For ZrHf2O6 (P-3m1), which pressure brings the volume per atom to 10.456 Å³, within 0.030 Å³? We calculate it with PET-OMAD-S, using UPET. Only 0, 5, 10 and 15 GPa are possible settings for a run here.

The first calculation is at 0 GPa, and it gives 10.655 Å³. We are too high at the moment. We know that pressure lowers the volume per atom. That points to 10 GPa, which gives 10.289 Å³. From the last two runs, a straight line gives about 5.4 GPa. Closest available is 5 GPa, which gives 10.463 Å³. That is within the tolerance, so the search stops here.